The aim is to find the strain along [001] under uniaxial stress at which the density of BaSrHf2O6 (P4/mmm) reaches 8.028 g/cm³, within 0.010 g/cm³. This is determined by calculations with PBEsol in Quantum ESPRESSO. The runs are restricted to the settings -2, -1, 0, +1 and +2 %.

The first setting tested was 0 %, giving 7.971 g/cm³.

It is known that stretching a crystal usually lowers its density. Because the current value is too low, −2 % was chosen next, and it yielded 8.073 g/cm³.

From a straight line through the last two points, the target is expected at approximately −1.1 %, so the nearest available setting, −1 %, was used next, giving 8.022 g/cm³.

This lies within the tolerance, and the search was completed.